Among 11 crystals of two elements, I want one whose density is 8.9 g/cm³, within 0.3 g/cm³. I run PET-OMAD-S in UPET, one candidate after another. I already have the mean atomic mass for each candidate. It is listed here:

<table>
<tr><th>candidate</th><th>mean atomic mass (u)</th></tr>
<tr><td>MgTe (P6_3/mmc)</td><td>75.95</td></tr>
<tr><td>PtH4 (I4_1md)</td><td>39.82</td></tr>
<tr><td>Si2C (Imma)</td><td>22.73</td></tr>
<tr><td>AuSb4 (C2/c)</td><td>136.80</td></tr>
<tr><td>CrP (Pnma)</td><td>41.48</td></tr>
<tr><td>TaAs2 (I4/mmm)</td><td>110.26</td></tr>
<tr><td>AlNi (P4/mmm)</td><td>42.84</td></tr>
<tr><td>Ti2N (I4_1/amd)</td><td>36.58</td></tr>
<tr><td>Na2O (antifluorite)</td><td>20.66</td></tr>
<tr><td>Nb3Sn (Cu3Au type)</td><td>99.36</td></tr>
<tr><td>NbMo2 (I4/mmm)</td><td>94.94</td></tr>
</table>

My choice follows earlier results for crystals of two elements, in which the density is mostly higher where the mean atomic mass is higher.

The first calculation, for AlNi, gives 6.1 g/cm³.

Below target. The next choice is MgTe, with a higher mean atomic mass of 75.95 u, giving 4.0 g/cm³.

The rule of thumb fails for MgTe: its result moved away from the target. The mean atomic mass alone is not enough. I continue. With the value below the target, AuSb4 is tried next for its higher mean atomic mass of 136.80 u. The result is 8.6 g/cm³.

This is the crystal I was looking for.